The aim here is to find the thickness of a film with (10-10) faces at which PbSnS2 (R-3m) has a mean nearest-neighbour distance of 2.69 Å, give or take 0.01 Å, using calculations with PBE in VASP. Any answer has to come from a short list, since runs are available at 3.6, 4.8, 6 and 7.3 Å and nowhere in between.

Starting at 6 Å, we obtain 2.66 Å. This is below the target, but one run alone cannot say in which direction to move. A second run at 3.6 Å gives 2.61 Å. That was the wrong direction, so the next run is on the other side, at 7.3 Å, and gives 2.69 Å. That is within the tolerance, so the search stops here.

The table that follows brings together every run mentioned so far, in the order in which it was made.

| thickness (Å) | mean nearest-neighbour distance (Å) |
|---|---|
| 6 | 2.66 |
| 3.6 | 2.61 |
| 7.3 | 2.69 |